# Tuning the strain normal to the plane of Zr3HfC4 (Pm-3m) by biaxial strain in the (110) plane

The target is a strain normal to the plane of 1.07 % for Zr3HfC4 (Pm-3m), with a tolerance of 0.10 %. We vary the biaxial strain in the (110) plane and compute each setting with PBEsol in the unnamed plane-wave code. We restrict the calculations to the settings -2.4, -1.2, +1.2 and +2.4 %, since the setup admits no others.

We start at -1.2 % and obtain 0.66 %.

The current value is too low. Since a crystal that is stretched in a plane usually gets thinner across it, the search moves to -2.4 %, which gives 1.36 %. Between the adjacent settings -2.4 % and -1.2 % the result passes the target of 1.07 %, but neither value is close enough. The best available is -2.4 %, which gives 1.36 %. A linear estimate puts the target at about -1.9 %.